The aim is to find the biaxial strain in the (001) plane that gives Ba8Sb4H2O (I4/mmm) a minimum direct gap of 0.46 eV, to within 0.01 eV. Runs with PBEsol in VASP settle the question. Runs are available only at the following settings: -2.4, -1.2, 0, +1.2 and +2.4 %.

A first run at 0 % yields 0.50 eV. The value is above the target, and a single run cannot tell the direction. A second run at +2.4 % gives 0.57 eV.

A linear estimate from the last two runs points to about −1.4 %. The run is made at −1.2 %, the nearest available setting, and yields 0.46 eV. This result is close enough to the target of 0.46 eV, and the search stops after three runs.